The biaxial strain in the (001) plane is adjusted until the band gap of Ga2O3 (C2/m) lies within 0.02 eV of 2.12 eV. Each run uses LDA as implemented in CP2K 2026.2. The search is restricted to -2, -1, 0, +1 and +2 %, since runs are possible at these settings alone.

A first calculation is made at 0 %. It yields 2.25 eV. The value exceeds the target. A second setting, -2 %, is tried to see how the result responds. It gives 2.43 eV. A straight line through the last two runs reaches the target at about +1.4 %. The nearest available setting is +1 %, which gives 2.12 eV. With 2.12 eV at +1 %, the target is reached. This took three runs.

For reference, the following table gathers the runs in their original order.

```
strain (%),band gap (eV)
0,2.25
-2,2.43
1,2.12
```